We search 12 point defects in crystals that contain oxygen for a change in volume per atom of 4.6 %, within 0.3 %. Each candidate needs its own calculation. These use MACE-MPA-0+D3(BJ) in MACE. Earlier calculations give the distance to the site's neighbours of every candidate. These values are listed below.

| candidate | crystal structure | defect | mean distance to neighbours (Å) |
|---|---|---|---|
| GaInCu2O4 | P-3m1 | 6.25% Cl | 2.183 |
| CaZrO3 | cubic perovskite | 25% Nb | 2.007 |
| Si2GeO6 | C2 | 2.78% N | 1.696 |
| SrWO4 | I4_1/a | 6.25% N | 1.823 |
| K2CO3 | C2/c | 12.5% B | 1.391 |
| InAgO2 | R-3m | Al-doped, cell of 28 atoms | 1.954 |
| MgZn5O6 | R3 | 8.33% Cl | 2.417 |
| BiVO4 | I4_1/a | 12.5% Cl | 2.389 |
| SrTiO3 | Cm | 16.7% V, +0.75% biaxial strain in the (11-20) plane | 1.959 |
| AlGa3O6 | R3 | 4.76% Ge | 1.938 |
| Na3SbO3 | I-43m | P-doped, cell of 28 atoms | 2.338 |
| Mg4GeSnO8 | P3m1 | Zn-doped, cell of 28 atoms | 2.234 |

Earlier data on point defects in crystals that contain oxygen help here. In these, the change in volume per atom is mostly larger where the distance to the site's neighbours is larger. This tells us which candidate to try.

We begin with Zn-doped Mg4GeSnO8, which gives 0.3 %.

Too low. We move to a larger distance to the site's neighbours and choose MgZn5O6 with 8.33% Cl (2.417 Å). The result is 4.5 %.

This is the crystal we were looking for. The search stops here.